This section determines the pressure for which the minimum optical phonon frequency of Al3InAs4 (P-43m) is 64 cm⁻¹ within 1 cm⁻¹. All runs use PBEsol in VASP 6.6.1. Runs are available at 0, 1.5, 3 and 6 GPa and at no intermediate or further settings.

Starting at 0 GPa, the calculated value is 66 cm⁻¹.

With the first run at the edge of the range giving too high a value, the search could only move in one direction. 1.5 GPa was therefore used next and gave 63 cm⁻¹. This is within the tolerance, so the search ends after two runs.